InAlN2 (P3m1) and the thickness of a film with (11-20) faces needed for a target electron affinity

To find where the electron affinity of InAlN2 (P3m1) comes to 3.613 eV, within 0.002 eV, we vary the thickness of a film with (11-20) faces and calculate each setting with PBE0@PBE in GPAW. We take the structures as relaxed with LDA and do not relax them again. Only the settings 4.9, 6.6, 8.2 and 9.8 Å are available for calculation.

We start at 6.6 Å and obtain 3.619 eV. This exceeds the target. A second setting, 9.8 Å, tells us more: it gives 3.595 eV.

With 6.6 Å and 9.8 Å on either side of the target, we choose 8.2 Å between them and obtain 3.614 eV. That is within the tolerance, so the search stops here.

The table below lists every run described above, in the order we carried them out.

| thickness (Å) | electron affinity (eV) |
|---|---|
| 6.6 | 3.619 |
| 9.8 | 3.595 |
| 8.2 | 3.614 |